## Pressure required for a target lattice parameter b in CdPdSi (Fmmm)

For CdPdSi (Fmmm), runs with PET-MAD-S 1.6 in UPET 0.3.1 were used to locate the pressure that gives a lattice parameter b of 7.8218 Å ± 0.0040 Å. Results exist for the settings 0, 1.5, 3 and 4.5 GPa only. Intermediate settings were not computed.

Starting at 3 GPa, the value obtained is 7.7677 Å. As pressure usually shortens the lattice parameters, and the value obtained so far was too low, the search continued with 0 GPa. The result was 7.8193 Å. This is within the tolerance, and the search ends here.